We want to find, among 9 crystals that contain boron, a crystal whose band gap is 0.96 eV, allowing 0.20 eV. The band gap is calculated for one candidate after another with r2SCAN in Quantum ESPRESSO 7.5. The structures used here were not relaxed with the same method. They had been relaxed earlier with LDA.

Each candidate's mean atomic mass is known in advance. Here they are.

| candidate | structure | mean atomic mass (u) |
|---|---|---|
| CrWB2 | Amm2 | 64.4 |
| Co2B | I4/mcm | 42.9 |
| Fe2B | I4/mcm | 40.8 |
| LiBS2 | P3m1 | 20.5 |
| LiBO2 | P3m1 | 12.4 |
| BN | wurtzite | 12.4 |
| Ni2B | I4/mcm | 42.7 |
| AlB2N3 | P6_3mc | 15.1 |
| KLi2BN2 | I4/mmm | 15.3 |

Among crystals that contain boron, a higher mean atomic mass has mostly gone with a smaller band gap in earlier results. We use this to decide which candidate to try. The search begins with Ni2B, whose band gap turns out to be 0.00 eV. The result falls short of the target. Next comes Fe2B, with a lower mean atomic mass of 40.8 u, and it gives 0.00 eV. Since the value is too low, we pick a candidate with a lower mean atomic mass. That is LiBS2, at 20.5 u, which yields 1.01 eV. The search is complete after three runs, since this crystal meets the requirement.